The goal: among 10 indium-doped crystals, find a change in volume per atom of 3.28 %. Within 0.09 % is fine. The change in volume per atom comes from PET-OMat-S, run in UPET 0.3.1, candidate by candidate.

The table below shows the distance to the site's neighbours for each candidate. We have these from earlier calculations.

| candidate | crystal structure | defect | mean distance to neighbours (Å) |
|---|---|---|---|
| MgScB4 | Pmmm | In-doped, cell of 24 atoms | 2.57 |
| Zn5CdO6 | Pmm2 | In-doped, cell of 24 atoms | 2.12 |
| MnGeO3 | R-3 | In-doped, cell of 40 atoms | 2.16 |
| MgGa2SiN4 | I-42m | In-doped, cell of 40 atoms | 2.14 |
| Zn2Sn2Sb3As | C2 | In-doped, cell of 32 atoms | 2.80 |
| Ni2SiGe | P2_1/m | In-doped, cell of 32 atoms | 2.56 |
| Mn3Cd2Te5 | R3m | In-doped, cell of 30 atoms | 2.91 |
| Si6Ge5C | Pmm2 | In-doped, cell of 24 atoms | 2.54 |
| TiTaAlC | P-3m1 | In-doped, cell of 32 atoms | 3.02 |
| BeSiN2 | Pna2_1 | In-doped, cell of 32 atoms | 2.08 |

We look at earlier results for indium-doped crystals. Those with a larger distance to the site's neighbours mostly show a smaller change in volume per atom. So we choose with that in mind. For In-doped MgScB4, the change in volume per atom is 1.41 %. That's our starting point. The value is too low, so we move to a smaller distance to the site's neighbours. We take In-doped BeSiN2 (2.08 Å) and get 4.47 %. From the last two points, a straight line gives a distance to the site's neighbours of roughly 2.27 Å. In-doped MnGeO3 is closest among the rest, at 2.16 Å. We get 1.89 %. The straight line through the last two results hits the target near 2.12 Å in distance to the site's neighbours. Of the crystals left, In-doped Zn5CdO6 is nearest, with 2.12 Å. It comes out at 3.26 %. That is close enough to 3.28 %. We are done after four runs.